## Adjusting pressure to reach a target lattice parameter b for Ni2Ir2SiGe3 (Pm)

The aim is to find the pressure at which the lattice parameter b of Ni2Ir2SiGe3 (Pm) reaches 3.286 Å, within 0.006 Å. This is determined with AM05 calculations in VASP. Runs are available at 0, 4, 8, 12 and 16 GPa and at no intermediate or further settings.

At 16 GPa, the first calculation gives 3.267 Å. Because pressure usually shortens the lattice parameters, a value that is too low indicates which side to search. The next setting was 12 GPa, and the result was 3.298 Å. The results for the neighbouring settings 12 GPa and 16 GPa enclose 3.286 Å, but both miss it by more than the tolerance. The search therefore finds no suitable setting. The closest value is 3.298 Å for 12 GPa, and a straight line between the two results gives about 13.5 GPa.